Find the biaxial strain in the (010) plane at which AlGaPN (Pmm2) has a strain normal to the plane of -0.634 %, within 0.060 %. The runs use PBE in VASP. The available settings are limited to -1, -0.5, +0.5 and +1 %.

Start at -0.5 %: the result is 0.327 %. With the value too high and given that a crystal that is stretched in a plane usually gets thinner across it, the search moves to +1 %. Result: -0.610 %. This is within the tolerance, and the search stops here, after two runs.